# How to set the strain along [0001] under uniaxial stress so that TiMoSe4 (P-6m2) reaches a chosen volume per atom

We want the strain along [0001] under uniaxial stress at which TiMoSe4 (P-6m2) has a volume per atom of 20.63 Å³, give or take 0.03 Å³. The runs below use PBE+D3(BJ) in GPAW 26.7.0. Only the following settings are available for the runs: -1, 0, +1 and +2 %.

The run at 0 % is the starting point, and it yields 20.26 Å³. The value so far is too low. Since stretching a crystal usually gives it more volume, the next setting to try is +1 %, and that gives 20.43 Å³.

Fitting a straight line to the last two runs suggests +2.2 %. The closest setting on offer is +2 %, and the result is 20.61 Å³. That is within the tolerance, so the search stops here.